Among 8 crystals of four elements, the aim is to find one with an effective hole mass of 0.998 mₑ, within 0.020 mₑ, by calculating the effective hole mass with PBE in VASP 6.6.1 for one candidate after another. The table below summarises the minimum direct gap of the candidates, known from earlier calculations.

```
candidate          minimum direct gap (eV)
NaLaHf2S6 (Amm2)                      1.41
Li4CuAgP2 (R3m)                       0.65
LuYAl2O6 (Pmma)                       4.51
Cd3TeSeS (Imm2)                       0.44
Al4GaAs2P3 (Imm2)                     1.47
Mg2Zn2SeS3 (Amm2)                     2.10
BaLa3As3S (P-6m2)                     1.19
KLiTe2H2 (Pm)                         2.31
```

Earlier results for crystals of four elements show that those with a larger minimum direct gap mostly have a larger effective hole mass, which guides the choice among these candidates. The search starts with Mg2Zn2SeS3, which gives 0.503 mₑ. Next, because the value is too low, comes LuYAl2O6, whose minimum direct gap of 4.51 eV is larger. Its result is 0.996 mₑ. The crystal thus meets the target within the tolerance, and the search ended.